In this section I try to find which of 14 crystals of space group Pnma has a formation energy of -2.477 eV/atom to within 0.100 eV/atom, calculating the formation energy of one candidate after another with PBE+U in VASP.

Since the mean atomic mass is already available for every candidate, it is given in the following table.

| candidate | mean atomic mass (u) |
|---|---|
| LiMnAlO4 | 21.8 |
| VTlNiO4 | 54.0 |
| CoSbO3 | 45.7 |
| CaFe2O4 | 30.8 |
| SrVInO4 | 45.3 |
| GdCo2Sn4 | 107.1 |
| DyCrO3 | 52.5 |
| Eu2YCo | 112.9 |
| CsMnAsO4 | 46.7 |
| GdZnPt | 139.2 |
| CaEuGe | 88.2 |
| GdMoC2 | 69.3 |
| KTiNiO4 | 30.0 |
| CaFeSiO4 | 26.9 |

The choice of candidates was guided by earlier results for crystals of space group Pnma, which show that those with a higher mean atomic mass mostly have a higher formation energy as well.

1. I started with GdZnPt, and its formation energy comes out as -0.913 eV/atom.
2. This is too high, so the next candidate should have a lower mean atomic mass: CaEuGe, with a mean atomic mass of 88.2 u, which gives -0.614 eV/atom.
3. Contrary to the rule of thumb, the result for CaEuGe went away from the target, showing that the mean atomic mass is not all that counts, and so the search carries on. Since the result is too high, I chose a crystal with a lower mean atomic mass next, namely CaFeSiO4 (26.9 u), and it gives -2.918 eV/atom.
4. According to a straight line through the last two results, a mean atomic mass of about 38.6 u should meet the target. The closest of the remaining crystals is SrVInO4, with 45.3 u, which gives -2.542 eV/atom.

This is close enough to the target of -2.477 eV/atom, so this crystal is the one that was sought, found after four runs.